**Screening crystals of space group Cmmm for a given maximum zone-centre phonon frequency without LO shift**

The goal is a crystal with a maximum zone-centre phonon frequency without LO shift of 574.71 cm⁻¹. A deviation of up to 20.00 cm⁻¹ is accepted. There are 14 crystals of space group Cmmm to choose from. We calculate them one by one with MACE-MPA-0 in MACE 0.3.16. Earlier calculations give the mean nearest-neighbour distance of each candidate. The table lists these values.

```
candidate   mean nearest-neighbour distance (Å)
NbOsO4                                    2.026
NbSi                                      2.588
HfTaO4                                    2.058
BaSrAl8                                   2.838
TiCo2Mo                                   2.621
Ba3Zr2HfO9                                2.285
TaSbO4                                    2.053
Hf2SiGeO8                                 1.878
Mg3ZnO4                                   2.123
NbSiO4                                    1.845
Zr2InCuAu                                 2.743
ZrGeO4                                    1.958
NbMo                                      2.771
TaW7                                      2.747
```

Among crystals of space group Cmmm, earlier results link a larger mean nearest-neighbour distance to a lower maximum zone-centre phonon frequency without LO shift in most cases. This guides the search. The search begins with TiCo2Mo, which gives a maximum zone-centre phonon frequency without LO shift of 238.68 cm⁻¹. This is too low. So a crystal with a smaller mean nearest-neighbour distance is next: TaSbO4, with a mean nearest-neighbour distance of 2.053 Å. It gives 672.94 cm⁻¹. A linear estimate from the last two results points to a mean nearest-neighbour distance near 2.181 Å. The closest remaining candidate is Mg3ZnO4 (2.123 Å). Its result is 533.76 cm⁻¹. The last two results suggest, on a straight line, a mean nearest-neighbour distance of about 2.102 Å. So HfTaO4 comes next, with 2.058 Å. It gives 601.63 cm⁻¹. The search aimed at 574.71 cm⁻¹. From the results and the guiding rule, the mean nearest-neighbour distance of the wanted crystal should fall between 2.058 Å and 2.123 Å. No untried candidate lies there. The value for HfTaO4, 601.63 cm⁻¹, came closest. The search therefore ended without a result.